AlGa3In4PN7 (Pm): reaching a target volume per atom by varying the biaxial strain in the (001) plane

We vary the biaxial strain in the (001) plane for AlGa3In4PN7 (Pm). The goal is a volume per atom of 15.199 Å³, within 0.040 Å³. The calculations use PBE in VASP. Only a fixed set of settings is available. These are 0, +1.5, +3 and +4.5 %.

We begin with +1.5 %. This gives 14.903 Å³. Our value is too low. It is known that stretching a crystal usually gives it more volume. This points to +4.5 % as the next setting. With +4.5 %, the value is 15.444 Å³. Draw a straight line through the last two results. It meets the target near +3.1 %. The closest setting we can use is +3 %, which gives 15.172 Å³. This value is close enough to the target. No further runs are needed.

Here are all of these runs in one table. The first row is the earliest run.

| strain (%) | volume per atom (Å³) |
|---|---|
| 1.5 | 14.903 |
| 4.5 | 15.444 |
| 3 | 15.172 |